For GeC (wurtzite), we want the thickness of a hydrogen-capped film with (10-10) faces at which its minimum direct gap equals 2.831 eV within 0.010 eV. Runs with r2SCAN in the unnamed code settle this. Calculations were possible only at 8.4, 11.3, 14.1 and 16.9 Å.

The first run, at 11.3 Å, gives 2.948 eV. That is too high, and one run does not tell us which way to go, so a second run follows at 16.9 Å. It gives 2.832 eV. Since the result now agrees with the target within the tolerance, no further runs are needed.